Volume per atom of ZrSi5N8 (I-4) as a function of biaxial strain in the (001) plane

At which biaxial strain in the (001) plane does the volume per atom of ZrSi5N8 (I-4) equal 10.380 Å³, within 0.007 Å³? LDA calculations in Quantum ESPRESSO are used to answer this. Runs are available at -1.5, -0.75, 0, +0.75 and +1.5 % and at no intermediate or further settings.

The first run, at -0.75 %, gives 10.280 Å³.

Because stretching a crystal usually gives it more volume, a value that is too low indicates which side to search. The next setting was 0 %, and the result was 10.317 Å³.

From the last two runs, a linear estimate gives roughly +1.28 %. The next run is therefore at +1.5 %, the nearest possible setting, and gives 10.384 Å³.

Since this is close enough to 10.380 Å³, the search is complete.